We want the density of GaBAs2 (P-4m2) to come to 5.27 g/cm³, give or take 0.01 g/cm³, by changing the biaxial strain in the (001) plane. Each run is a calculation with PET-MAD-S 1.6 in UPET. Only the following settings are available for runs: -2, -1, 0, +1 and +2 %.

A first calculation at 0 % yields 5.34 g/cm³.

Here stretching a crystal usually lowers its density. With the value so far too high, that places the next run at +2 %, and the result there is 5.20 g/cm³.

A straight line through the last two runs reaches the target at about +1.0 %. The nearest available setting is +1 %, which gives 5.27 g/cm³.

This result is close enough to the target of 5.27 g/cm³, and we stop here after three runs.